### Setting the band gap of W2Se3S (single layer) by biaxial strain in its plane

We need the biaxial strain in its plane that brings the band gap of W2Se3S (single layer) to 1.44 eV, within 0.04 eV. Runs are made with PBEsol in Quantum ESPRESSO 7.5. The input structures had already been relaxed using PBE. The run grid is fixed at 0, +1.2, +2.4 and +4.8 %. Points between these settings cannot be run.

Run 1 at +4.8 % gives 0.79 eV. Too low on the first run, which used an end setting. The remaining settings all lie on one side. Next: +1.2 %. Result: 1.45 eV. The result is close enough to 1.44 eV. The search ends here, after two runs.